At which biaxial strain in the (001) plane does the minimum direct gap of Bi4PClO4 (C2/m) come to 0.42 eV? We accept results within 0.01 eV. The calculations use PBE in VASP. The runs are limited to -3, -2, -1 and 0 %.

We start at 0 %. The result is 0.46 eV. The search started at one end of the range, and the result was too high. That leaves only the settings on one side. I chose -2 % for the next run. The result was 0.36 eV. A straight line through the last two runs reaches the target at about -0.8 %. The nearest setting we can use is -1 %. It gives 0.41 eV. That is close enough to the target of 0.42 eV. The search stops here.